## On the strain along [001] under uniaxial stress needed for a given uniaxial stress in Zr2CoSi2 (C2/m)

Which strain along [001] under uniaxial stress gives Zr2CoSi2 (C2/m) a uniaxial stress of 0.86 GPa, within 0.20 GPa, is determined here by calculations with SevenNet-0 in SevenNet. Runs could be performed at -1.5, -0.75, +0.75 and +1.5 % and at no other settings.

The search begins at +1.5 %, which gives 2.00 GPa. The value so far was too high. Since more stretching needs more tensile stress, the next run moved to −0.75 %, which gave −1.05 GPa. Drawing a straight line through the last two results puts the target near +0.66 %, so the next run is at +0.75 %, the closest setting available. It gives 1.00 GPa. The result falls within the tolerance, which concluded the search.